### Selection among crystals of two elements by shear modulus

Problem: from 8 crystals of two elements, find a crystal with a shear modulus of 46 GPa (tolerance 1 GPa). The shear modulus is computed with RPBE+D3 in VASP 6.6.1 for one candidate at a time.

For each candidate, the table lists the volume per atom obtained in earlier calculations.

```
candidate    structure  volume per atom (Å³)
GaSb       zinc blende                 29.60
InP        zinc blende                 26.25
AlSb          wurtzite                 29.79
GaBi       zinc blende                 33.06
InSb       zinc blende                 36.05
AlAs          wurtzite                 23.18
InAs       zinc blende                 29.33
AlN           wurtzite                 10.50
```

For crystals of two elements, earlier results suggest that a larger volume per atom usually comes with a lower shear modulus, so the choice follows that trend.

First, GaBi is calculated, with a shear modulus of 20 GPa. The last value is too low. Choosing a smaller volume per atom leads to InP, with a volume per atom of 26.25 Å³, which gives 30 GPa. Since the value falls short of the target, we turn to a crystal with a smaller volume per atom, AlAs (23.18 Å³). Its result is 39 GPa. The value is too low. Moving to a smaller volume per atom, we calculate AlN, whose volume per atom is 10.50 Å³, and obtain 122 GPa. Taken together, the results so far and the rule that guided the search place the wanted crystal at a volume per atom between 10.50 Å³ and 23.18 Å³. None of the untried candidates falls in that range, so the search ends without a match. The closest result was that of AlAs, at 39 GPa.